Mean nearest-neighbour distance of CoNiSiGe (Pm) as a function of biaxial strain in the (001) plane

Target: a mean nearest-neighbour distance of 2.2791 Å ± 0.0007 Å for CoNiSiGe (Pm), by adjusting the biaxial strain in the (001) plane. Calculations: PBEsol, VASP. Runs are only possible at the settings -1, -0.5, 0, +0.5 and +1 %.

A first run at −0.5 % yields 2.2761 Å. The value so far is too low. Since stretching a crystal usually moves its atoms apart, the next setting is +0.5 %, which gives 2.2828 Å. From a linear estimate the target lies at about −0.05 %. Running at the nearest setting, 0 %, yields 2.2794 Å. This meets the target of 2.2791 Å within tolerance, and the search ends after three runs in total.